The aim is to find, among 11 crystals of space group Cm that contain germanium, one with a density of 13.691 g/cm³, within a tolerance of 0.200 g/cm³. The calculations use MACE-MPA-0 in MACE and are done one candidate at a time.

The table below gives the mean atomic mass of every candidate, which is known beforehand.

```
candidate    mean atomic mass (u)
PtIr7SiGe7                 129.82
Si3Ge2                      45.90
Cu4SiGeTe6                  93.37
SiGe2PbS5                   60.09
Si5Ge2                      40.81
Li2GeSe3                    53.90
Si7Ge8Sn                    56.02
Si11Ge2SnC2                 37.31
Si4Ge5C3                    42.63
Si4Ge2SnC                   48.54
TaMo2Si5Ge                  65.10
```

The choice is guided by what earlier results show for crystals of space group Cm that contain germanium: where the mean atomic mass is higher, the density is mostly higher as well. Starting with TaMo2Si5Ge, we obtain 7.681 g/cm³. Too low. Moving to a higher mean atomic mass, the search takes PtIr7SiGe7, at 129.82 u, which returns 13.609 g/cm³. That matches the target of 13.691 g/cm³, so this crystal is the one sought.